One at a time, candidates from 14 films with (110) faces are calculated with HSE06 in VASP, until one shows an ionisation energy of 6.8 eV within 0.1 eV. The crystal structures had been relaxed with PBEsol before these calculations.

For each candidate, the band gap is already known from earlier calculations:

```
candidate       crystal structure                     film  band gap (eV)
SnSe(110)               rock salt                    4.2 Å            1.8
CsI(110)                CsCl type                   12.7 Å            4.4
YbH2(110)                    Pnma                    7.4 Å            3.6
AlAgS2(110)                 I-42d                    4.0 Å            3.8
B7As5N2(110)                    –   12 Å, N at the surface            0.6
Cu2Ag3Cl5(110)                  –  10 Å, Cu at the surface            2.2
CdSnAs2(110)                I-42d                    4.3 Å            1.7
BeSe(110)             zinc blende                    7.3 Å            3.5
KTi2AlO6(110)                Amm2                    4.3 Å            4.9
TiSnS4(110)                  Imma                   10.0 Å            1.7
YVO4(110)                I4_1/amd                    7.5 Å            4.2
Lu2Si2O7(110)                C2/m                   10.6 Å            5.8
KH(110)                 rock salt                    7.9 Å            3.2
YScN2(110)                 P4/mmm                    9.4 Å            1.1
```

Earlier results for films with (110) faces show that those with a larger band gap mostly have a higher ionisation energy. This guides the choice of the next candidate.

For the first candidate, YVO4(110), the result is 8.5 eV. To bring the value down, a crystal with a smaller band gap is chosen: Cu2Ag3Cl5(110), at 2.2 eV. It gives 6.9 eV. That matches the target of 6.8 eV, and the search stops with this crystal.